To find the thickness of a film with (110) faces at which the band gap of BeO (P4_2/mnm) comes to 7.16 eV (within 0.01 eV), I did a series of HSE06@PBE calculations with GPAW 26.7.0. Relaxation of the structures was done earlier, with PBEsol. For the setting itself, the options are limited to 4.9, 8.2, 11.4 and 14.7 Å.

The run at 8.2 Å came first, with 7.04 eV. Too low, but with only one run I couldn't tell which way to move. A second run at 11.4 Å gave 7.14 eV. That went the right way but not far enough, so I went further, to 14.7 Å. It gave 7.16 eV. Since that falls inside the tolerance, no further runs were needed. In total it took three runs.

I have put every run mentioned above into the table below, listed in the order they were carried out.

\begin{tabular}{lr}
\hline
thickness (Å) & band gap (eV) \\
\hline
8.2 & 7.04 \\
11.4 & 7.14 \\
14.7 & 7.16 \\
\hline
\end{tabular}